Tuning the shear modulus of BSb (zinc blende) through the share of Sb replaced by As

To find the share of Sb replaced by As at which BSb (zinc blende) attains a shear modulus of 129.1 GPa, within 2.0 GPa, we performed a series of PBEsol calculations with Quantum ESPRESSO. Since runs are possible only at 0, 25, 50, 75 and 100 %, the answer is restricted to these values.

Starting at 50 %, we obtain 102.5 GPa. As this falls short of the target and the direction of the dependence was not yet known, we made a second run at 0 % and obtained 87.0 GPa. The previous step took the value further from the target, and the next calculation was therefore made at 75 %, on the other side. It yields 113.5 GPa. The direction of the last step was correct, but its size was insufficient. A run further along, at 100 %, gives 127.9 GPa. This is close enough to the target of 129.1 GPa to fall within the tolerance, which ended the search.